### Longitudinal speed of sound as a selection criterion within crystals of space group P-3m1

Among 9 crystals of space group P-3m1, which has a longitudinal speed of sound of 3.446 km/s, within 0.100 km/s? To find out, we calculated the longitudinal speed of sound of one candidate at a time with PET-OMAD-S in UPET 0.3.1.

The table below gives the mean nearest-neighbour distance for each candidate, as obtained in earlier calculations.

| candidate | mean nearest-neighbour distance (Å) |
|---|---|
| HfMoC2 | 2.2429 |
| CrW2O9 | 1.8432 |
| Sn3TeSe2 | 3.0061 |
| SrGa2H2 | 1.8670 |
| WMoC2 | 2.1931 |
| BaCd2P2 | 2.7555 |
| W2MoO9 | 1.8994 |
| BaMg2P2 | 2.7491 |
| HfTaN2 | 2.2389 |

In earlier results for crystals of space group P-3m1, the mean nearest-neighbour distance and the longitudinal speed of sound mostly move in opposite directions, so that a larger mean nearest-neighbour distance goes with a lower longitudinal speed of sound. We use this to pick candidates. We started with HfTaN2, which gives 5.798 km/s. This is too high, so the next candidate should have a larger mean nearest-neighbour distance. We chose BaMg2P2, with a mean nearest-neighbour distance of 2.7491 Å, which gives 5.544 km/s. The value lies above the target. A crystal with a larger mean nearest-neighbour distance is therefore next: Sn3TeSe2, whose mean nearest-neighbour distance is 3.0061 Å. It gives 3.473 km/s. With 3.473 km/s, the result for Sn3TeSe2 is within the tolerance, and the search ends after three runs.